Selection of a crystal from crystals that contain tin by its minimum direct gap

The question is which of 10 crystals that contain tin has a minimum direct gap of 4.94 eV, within 0.08 eV. The minimum direct gap is calculated with HSE06@PBE in GPAW, one candidate at a time. Each crystal structure was first relaxed with rev-vdW-DF2. The present values were calculated afterwards. The candidates and their known mean atomic masses are as follows.

| candidate | structure | mean atomic mass (u) |
|---|---|---|
| CdSn3O4 | C2/m | 66.57 |
| BaSnO2 | P4mm | 72.01 |
| ZnSnSe2 | R3m | 85.51 |
| MgSnF4 | Pmn2_1 | 36.50 |
| Ge3SnBr8 | P-6m2 | 81.32 |
| GeSnTe2 | P2_1/m | 111.63 |
| SnIBr | P3m1 | 108.50 |
| SrSnO2 | P2_1/m | 59.58 |
| PbSnS2 | Pmc2_1 | 97.51 |
| ZnSn3O4 | P4mm | 60.69 |

Earlier results cover crystals that contain tin. Within this group, the minimum direct gap is mostly smaller when the mean atomic mass is higher. This trend guides the next choice.

1. First, SnIBr is tried. Its minimum direct gap is 2.54 eV.
2. Too low. The next pick is SrSnO2, whose mean atomic mass is lower, at 59.58 u. It gives 2.71 eV.
3. The result falls short. The search moves to a lower mean atomic mass. The candidate is MgSnF4, at 36.50 u. The result is 4.93 eV.

MgSnF4 meets the target with 4.93 eV. The search took three runs.